The lattice parameter c of Ni3PtGe4 (Cmmm) should come to 3.1301 Å, within 0.0040 Å. The question is which pressure achieves this. Runs with PET-OMat-S in UPET 0.3.1 are used to find out. Settings are fixed in advance. They are 0, 2, 4 and 6 GPa, and runs are possible at these only.

First run: at 0 GPa, the value is 3.1644 Å.

The value so far is too high. It is known that pressure usually shortens the lattice parameters. The next setting is therefore 2 GPa. It gives 3.1305 Å.

That is close enough to 3.1301 Å. No further runs are needed.